Searching crystals that contain titanium for a chosen density of states near the Fermi level

Calculations with r2SCAN+rVV10 in the unnamed code are used to find which of 12 crystals that contain titanium has a density of states near the Fermi level of 0.091 states/eV per atom. Candidates are taken one by one, and a deviation of up to 0.010 states/eV per atom is accepted. The mean nearest-neighbour distance of each candidate is known from earlier calculations:

| candidate | structure | mean nearest-neighbour distance (Å) |
|---|---|---|
| TiAl2Co | I4/mmm | 2.61 |
| TiAlCuPt | F-43m | 2.64 |
| TiCoMo | Ima2 | 2.48 |
| ZrTiSi | P-62m | 2.66 |
| Ti2CS2 | I4/mmm | 2.23 |
| Ti2CCl2 | P-3m1 | 2.29 |
| TiSiGe | F222 | 2.57 |
| Ti2WSe6 | C2/m | 2.53 |
| Ti3Al2Mo | P-3m1 | 2.69 |
| Ti2TaSe6 | C2/m | 2.55 |
| Sr2Ti2As2OF2 | I4/mmm | 2.36 |
| Ti2CO2 | I4/mmm | 2.04 |

In crystals that contain titanium, as earlier results show, the density of states near the Fermi level mostly rises with the mean nearest-neighbour distance: a larger mean nearest-neighbour distance goes with a higher density of states near the Fermi level. This guides the search.

1. Ti3Al2Mo is calculated first. The result is 0.392 states/eV per atom.
2. The result is above the target. A crystal with a smaller mean nearest-neighbour distance is next, Sr2Ti2As2OF2 at 2.36 Å, and it gives 0.374 states/eV per atom.
3. The value lies above the target, so the next candidate needs a smaller mean nearest-neighbour distance. Ti2CO2, with 2.04 Å, gives 0.087 states/eV per atom.

That settles it: this is the crystal that was looked for.